For Cu4SbAs (P4mm), the biaxial strain in the (001) plane is to be found at which the volume per atom comes to 15.89 Å³, with a tolerance of 0.02 Å³. The runs are done with PBE in VASP. Only the settings 0, +0.75, +1.5 and +2.25 % can be used for the runs.

A starting run at +2.25 % yields 16.01 Å³. It is known that stretching a crystal usually gives it more volume. With the current value too high, the search was therefore moved to +1.5 %, which gave 15.89 Å³. The result lies close enough to the target, and no further runs are needed. In total, two runs were made.